## Screening crystals that contain lanthanum by bulk modulus

Which of 10 crystals that contain lanthanum has a bulk modulus of 81.81 GPa, to within 2.00 GPa? The bulk modulus is calculated for one candidate at a time, with WC in SIESTA 5.4.2.

Earlier calculations give the volume per atom of each candidate, as listed in the table below.

| candidate | volume per atom (Å³) |
|---|---|
| LaCuO2 (P6_3/mmc) | 17.80 |
| KLaTi2O6 (Fm-3m) | 11.74 |
| LaCu2 (P6/mmm) | 19.95 |
| LaH2F (P6/mmm) | 17.14 |
| LaSc3B (Pm-3m) | 22.23 |
| LaSnPb2 (P4/mmm) | 28.75 |
| LaYBe3As4 (P-6m2) | 22.34 |
| Li2La (cubic Laves) | 25.24 |
| LaSn2Pb (P4/mmm) | 27.85 |
| LaS (rock salt) | 24.83 |

To guide the choice, we rely on earlier results for crystals that contain lanthanum: where the volume per atom is larger, the bulk modulus is mostly lower.

We start with LaSn2Pb. Its bulk modulus is calculated to be 59.62 GPa.

The value lies below the target, and the next choice is therefore Li2La, with a smaller volume per atom of 25.24 Å³. Its result is 21.34 GPa.

Contrary to the rule of thumb, Li2La takes us further from the target. Clearly the volume per atom does not decide everything, but we carry on. Since the value is too low, we try LaCuO2, whose volume per atom is smaller at 17.80 Å³. The result is 114.70 GPa.

The last two results, joined by a straight line, point to a volume per atom near 20.42 Å³. We therefore try LaCu2 (19.95 Å³), the nearest remaining candidate, and obtain 82.47 GPa.

This crystal meets the requirement, so no further candidates need to be checked.